Identifying a crystal with a required electron affinity among films with (11-20) faces

The aim of this search is to identify, among 14 films with (11-20) faces, one whose electron affinity equals 1.389 eV to within 0.040 eV. Each candidate was calculated individually with GPAW at the PBEsol level.

The band gap of each candidate, as known from earlier calculations, is listed in the table below.

```json
[
  {"candidate": "ZnCdHgTe3(11-20)", "crystal structure": "P3m1", "film": "6.7 Å", "band gap (eV)": 1.307},
  {"candidate": "La2LuYO6(11-20)", "crystal structure": "P3m1", "film": "5.6 Å", "band gap (eV)": 2.463},
  {"candidate": "Zn2Hg2SeS3(11-20)", "crystal structure": "–", "film": "8 Å, Se at the surface", "band gap (eV)": 1.407},
  {"candidate": "Cd2PI(11-20)", "crystal structure": "P3m1", "film": "6.5 Å", "band gap (eV)": 1.556},
  {"candidate": "Hg2TeS(11-20)", "crystal structure": "P3m1", "film": "4.4 Å", "band gap (eV)": 1.584},
  {"candidate": "Ga3AsP2(11-20)", "crystal structure": "P3m1", "film": "7.8 Å", "band gap (eV)": 1.105},
  {"candidate": "PdTeSe(11-20)", "crystal structure": "P3m1", "film": "3.9 Å", "band gap (eV)": 0.148},
  {"candidate": "InTlS2(11-20)", "crystal structure": "P6_3/mmc", "film": "9.6 Å", "band gap (eV)": 0.663},
  {"candidate": "B3AsP2(11-20)", "crystal structure": "P3m1", "film": "6.5 Å", "band gap (eV)": 0.464},
  {"candidate": "GaAs(11-20)", "crystal structure": "wurtzite", "film": "12.0 Å", "band gap (eV)": 1.101},
  {"candidate": "SiGe3(11-20)", "crystal structure": "P3m1", "film": "11.8 Å, H-capped", "band gap (eV)": 0.853},
  {"candidate": "InAlSb2(11-20)", "crystal structure": "R3m", "film": "9.0 Å", "band gap (eV)": 0.743},
  {"candidate": "ZnCdNCl(11-20)", "crystal structure": "R3m", "film": "6.9 Å", "band gap (eV)": 1.139},
  {"candidate": "Al3Sb2As(11-20)", "crystal structure": "P3m1", "film": "10.6 Å", "band gap (eV)": 0.501}
]
```

Earlier results for films with (11-20) faces show that those with a larger band gap mostly have a smaller electron affinity, and this trend was used to guide the choice of candidates. The calculation for PdTeSe(11-20), the first candidate, gives 4.119 eV. Since the result is too high, a candidate with a larger band gap was selected, namely La2LuYO6(11-20) (2.463 eV), which gives 1.389 eV. This crystal meets the requirement, and no further candidates were examined.